This section identifies which of 11 sheets that contain gallium reaches an ionisation energy of 5.033 eV to within 0.040 eV. Each candidate is calculated in turn with PBE+D3(BJ) in VASP 6.6.1.

Earlier calculations give the mean nearest-neighbour distance for every candidate, as listed in the following table.

```
candidate                      form  mean nearest-neighbour distance (Å)
GaSe                       4 layers                                2.461
GaSbTeSe2                  2 layers                                2.763
GaInS2                     4 layers                                2.442
GaGeTe                 single layer                                2.521
GaCuBr4                single layer                                2.564
GaIn5Te3Se3            single layer                                2.654
Ga2SeS                 single layer                                2.411
LiGaCl4                    3 layers                                2.382
GaIn3Se3S              single layer                                2.540
GaS          turned 180°, S over Ga                                2.342
GaIn2Se2S              single layer                                2.532
```

The choice of candidates follows a trend from earlier results for sheets that contain gallium: a larger mean nearest-neighbour distance mostly comes with a lower ionisation energy.

The first candidate is GaIn5Te3Se3, with a calculated ionisation energy of 5.601 eV. This is above the target, so a crystal with a larger mean nearest-neighbour distance is next: GaSbTeSe2, with 2.763 Å. It gives 5.003 eV. It is the crystal that was looked for, and the search ends here.